**Finding the strain along [111] under uniaxial stress that gives ZnS (zinc blende) a chosen basal-plane lattice thermal conductivity at 300 K**

The basal-plane lattice thermal conductivity at 300 K of ZnS (zinc blende) is to be brought to 39.65 W/(m K), within 0.10 W/(m K), by a suitable choice of strain along [111] under uniaxial stress. The calculations use PBEsol in VASP. Calculations can be run only at the settings -1, -0.5, +0.5 and +1 %, so the answer has to be taken from among these values.

Starting at −1 %, the calculation gives 42.07 W/(m K).

The search began at the edge of the available settings, where the result came out too high. This leaves one direction open, and the run with −0.5 % gives 41.68 W/(m K).

The value moved toward the target without reaching it. Going further, to +0.5 %, gives 40.56 W/(m K).

A straight line through the last two runs reaches the target at about +1.31 %. The nearest available setting is +1 %, which gives 39.67 W/(m K).

Since this falls within the tolerance, the search is complete after four runs.